**Finding the biaxial strain in the (001) plane that gives HfGe2 (Cmcm) a target volume per atom**

At which biaxial strain in the (001) plane does the volume per atom of HfGe2 (Cmcm) reach 17.694 Å³, within 0.020 Å³? Calculations with PBEsol in GPAW 26.7.0 answer this. Calculations are available only at the following settings: -1, -0.5, 0, +0.5 and +1 %.

The first run, at +0.5 %, gives 17.572 Å³.

So far the result is too low. It is known that stretching a crystal usually gives it more volume. The search therefore continues with +1 % and obtains 17.684 Å³. That falls within the tolerance, which ends the search. It took two runs in total.